Among 9 films with (100) faces, one with a density of states near the Fermi level of 0.66 states/eV per atom, within 0.03 states/eV per atom, is sought. Each candidate gets a separate r2SCAN calculation in the unnamed code.

The mean nearest-neighbour distance of every candidate is known from earlier calculations:

```
candidate        crystal structure    film  mean nearest-neighbour distance (Å)
Ta6Nb(100)                    C2/m   5.1 Å                               2.7155
BaPtSi3(100)                  I4mm  11.0 Å                               2.6205
Nb8Sn(100)                  I4/mmm   9.8 Å                               2.7345
Ca2CuCl2O2(100)             I4/mmm   7.6 Å                               2.2769
Ni2PtRu3(100)                 Pmma   5.6 Å                               2.5160
ThPt2B2C(100)               I4/mmm   5.7 Å                               1.9094
Hf2TiN3(100)                P2_1/m  16.2 Å                               2.1331
RuB2(100)                     Pmmn  14.3 Å                               1.9058
Al4CoNiRu2(100)             I4/mmm  10.4 Å                               2.4780
```

Earlier results for films with (100) faces show that a larger mean nearest-neighbour distance mostly goes with a higher density of states near the Fermi level. This guides the choice. The first candidate is RuB2(100), with a density of states near the Fermi level of 0.24 states/eV per atom. Too low, so the search moves to a larger mean nearest-neighbour distance and takes Ca2CuCl2O2(100) (2.2769 Å), which yields 0.26 states/eV per atom. The value falls short of the target, which points to a larger mean nearest-neighbour distance. Ni2PtRu3(100), with 2.5160 Å, gives 1.51 states/eV per atom. Above the target. Next is Al4CoNiRu2(100), whose mean nearest-neighbour distance is smaller at 2.4780 Å, giving 0.58 states/eV per atom. The search closes here. From the results and the rule used to pick candidates, the wanted mean nearest-neighbour distance lies between 2.4780 Å and 2.5160 Å, and none of the untried crystals has a value in that range. Closest so far: Al4CoNiRu2(100), with 0.58 states/eV per atom.